We want the pressure at which NbW3S8 (P-6m2) has a lattice parameter c of 23.9415 Å, give or take 0.0200 Å. To find it we run PBE+D3(BJ) calculations with VASP. Keep in mind, though, that runs are possible at 0, 0.5, 1 and 1.5 GPa and nowhere in between.

The first run is at 0 GPa, and it comes out at 24.0778 Å. What we have so far is too high. Physics helps here: pressure usually shortens the lattice parameters. Following that, the next setting is 0.5 GPa, and it gives 23.9287 Å. That meets the target. At 0.5 GPa we have 23.9287 Å, and it took two runs to get there.